Which of these 9 crystals of four elements reaches an elastic constant C33 of 237.99 GPa, to within 7.00 GPa? To find out, we run SevenNet-l3i5 calculations in SevenNet 0.13.0, one crystal after another.

From earlier calculations, the volume per atom of every candidate is already known:

<table>
<tr><th>candidate</th><th>structure</th><th>volume per atom (Å³)</th></tr>
<tr><td>Ba2SrHf3O9</td><td>P-3m1</td><td>14.630</td></tr>
<tr><td>Ni3SnPbS2</td><td>R-3m</td><td>17.532</td></tr>
<tr><td>AlB2SbP2</td><td>P3m1</td><td>16.307</td></tr>
<tr><td>La2TiFeO6</td><td>P4/mmm</td><td>12.510</td></tr>
<tr><td>MgZnSi2O6</td><td>R3</td><td>9.187</td></tr>
<tr><td>BaSrIr2O6</td><td>P4/mmm</td><td>13.154</td></tr>
<tr><td>ScZrTaO6</td><td>P4_2nm</td><td>12.537</td></tr>
<tr><td>Mg2SnPF3</td><td>P4/mmm</td><td>17.855</td></tr>
<tr><td>Mg2MnZnO4</td><td>P4mm</td><td>10.236</td></tr>
</table>

The search draws on a trend seen in earlier results for crystals of four elements: a larger volume per atom mostly comes with a lower elastic constant C33. To begin, we calculate La2TiFeO6 and obtain 262.92 GPa. The result is above the target. Next is BaSrIr2O6, whose volume per atom is larger at 13.154 Å³, and it comes out at 236.39 GPa. The result lies within the tolerance, which makes this crystal the answer.